## Pressure as a means of setting the lattice parameter c of Na2Ti3Cl8 (R-3m)

For Na2Ti3Cl8 (R-3m), the question is which pressure brings the lattice parameter c to 19.926 Å, within 0.030 Å. This is answered by calculations with PBE in VASP. Runs are limited to 0, 1, 2 and 4 GPa, and no intermediate settings are available.

Starting at 0 GPa, we obtain 20.155 Å. Physically, pressure usually shortens the lattice parameters. As the value so far is too high, the next run was made with 1 GPa, which yields 19.945 Å. The result is within the tolerance of the target value, so no further runs are needed.